The task is to find the strain along [100] under uniaxial stress at which CaCo2O4 (Pnma) has a volume per atom of 9.374 Å³, to within 0.005 Å³. Each run uses r2SCAN in VASP 6.6.1. Runs can only be done at -1, -0.5, 0, +0.5 and +1 %. Nothing in between is available.

At 0 %, the first calculation yields 9.351 Å³.

The value so far is too low. Since stretching a crystal usually gives it more volume, the next run moves to +0.5 %, which gives 9.377 Å³. That is close enough to the target of 9.374 Å³, so the search stops here after two runs.